Selection of films with (010) faces that contain arsenic by band gap

This search looked among 14 films with (010) faces that contain arsenic for one with a band gap of 0.25 eV, within 0.05 eV. Candidates were calculated one after another using PBE in VASP.

The mean nearest-neighbour distance of each candidate was known from earlier calculations and is listed below.

```
candidate        crystal structure    film  mean nearest-neighbour distance (Å)
Ga3SbAsP(010)                   Cm   8.2 Å                                 2.44
Al2Ga2AsP3(010)                 Cm   7.8 Å                                 2.36
MgSiAs2(010)                Pna2_1  12.6 Å                                 2.41
Al3SbAs2(010)                 Imm2   6.3 Å                                 2.51
Ta2AsP(010)                   Imm2   5.1 Å                                 2.50
Al2GaAs3(010)                 Imm2   6.1 Å                                 2.47
Al3AsP2(010)                  Imm2  11.8 Å                                 2.37
Y2GaSn2As(010)                Amm2   6.6 Å                                 3.02
AlGa2As2N(010)                Imm2   3.8 Å                                 2.16
SbAsTe2S(010)                 C2/m   8.1 Å                                 2.51
Ga2SbAs(010)                Pmc2_1   7.3 Å                                 2.55
Al4AsP3(010)                    Cm   7.9 Å                                 2.36
Ga3SbAs2(010)                 Imm2  12.5 Å                                 2.52
GaIn2SbAs2(010)               Imm2  19.6 Å                                 2.59
```

In earlier results for films with (010) faces that contain arsenic, those with a larger mean nearest-neighbour distance mostly had a smaller band gap, and this trend guided the search. MgSiAs2(010) was taken as the first candidate. Its band gap was 1.35 eV. Since the value was too high, GaIn2SbAs2(010) was calculated next, as its mean nearest-neighbour distance of 2.59 Å was larger. The result was 0.22 eV. The value was within the tolerance, so this crystal was taken as the result of the search.